Using PBEsol in VASP, I searched for the biaxial strain in the (100) plane that gives Hf2TiCrN4 (Pmm2) a maximum atomic spin moment of 2.039 μB, within 0.010 μB. Runs were possible only at -1.6, -0.8, 0, +0.8 and +1.6 %, so the answer is limited to these settings.

The run at 0 % comes first and gives 2.154 μB. This is above the target, and one run does not show which way to move. A second run at -0.8 % gives 2.099 μB. From a straight line through the last two points, the target should lie at about -1.67 %. The closest setting I can use is -1.6 %, and it gives 2.037 μB. This is within the tolerance, so I stopped after three runs.